# Setting the transverse strain of Al4Pt3Ir (R3) by variation of strain along [0001] under uniaxial stress

The aim is to find the strain along [0001] under uniaxial stress that brings the transverse strain of Al4Pt3Ir (R3) to -0.34 %, within a tolerance of 0.07 %. The calculations are carried out with r2SCAN+rVV10 in the unnamed plane-wave code. It should be recorded that runs were possible at -2, -1, +1 and +2 % and at no other settings.

Starting at +2 %, the calculation yielded -0.67 %. It is known that a crystal that is stretched in one direction usually shrinks across it. As the present value is too low, the search moved to +1 %, which gave -0.34 %. The target is thus met within the tolerance, and the search concludes.